Among 10 crystals that contain phosphorus, one is sought whose volume per atom lies within 0.4 Å³ of 16.4 Å³. The volume per atom is obtained candidate by candidate from PET-OMAD-S calculations in UPET.

The following table gives the known mean atomic mass of every candidate.

| candidate | structure | mean atomic mass (u) |
|---|---|---|
| Al3P2N | Cmc2_1 | 26.15 |
| BaSrHgP2 | P3m1 | 97.50 |
| Ga2AsP | P2_13 | 61.34 |
| Cs2Zr2Au2PN3 | Fmm2 | 91.52 |
| VIn2PO8 | Amm2 | 36.63 |
| Ga2CuPSeS | C222_1 | 57.50 |
| In2B3As2P3 | R3m | 50.48 |
| Ga2In2AsP3 | Pmm2 | 67.12 |
| Ga7BP8 | Pm | 46.67 |
| Al7As3P4 | R3m | 38.40 |

In earlier results for crystals that contain phosphorus, those with a higher mean atomic mass have mostly shown a larger volume per atom. The search makes use of this.

Starting with Al7As3P4, one obtains 21.5 Å³. With the result above the target, Al3P2N follows, having a mean atomic mass of 26.15 u, which is lower. Its result is 16.3 Å³. As the value meets the target of 16.4 Å³ within the tolerance, the search ends with this crystal.